# Finding the biaxial strain in the (010) plane that gives Zr2HfTaGe4 (Pmmm) a chosen density

What biaxial strain in the (010) plane gives Zr2HfTaGe4 (Pmmm) a density of 9.257 g/cm³, within 0.010 g/cm³? PBE calculations in GPAW 26.7.0 provide the answer. The choice is limited to -1, -0.5, 0, +0.5 and +1 %, since runs are possible only there.

Starting at 0 %, the value is 9.286 g/cm³. So far the result is too high, and stretching a crystal usually lowers its density. The search therefore continues with +1 %, giving 9.178 g/cm³. Through the last two results, a straight line meets the target at about +0.27 %, so the next run is at +0.5 %. It gives 9.231 g/cm³. The target of 9.257 g/cm³ falls between the results for the adjacent settings 0 % and +0.5 %, and neither is within the tolerance. Interpolation gives about +0.26 %. Of the settings available, +0.5 % is closest, with 9.231 g/cm³.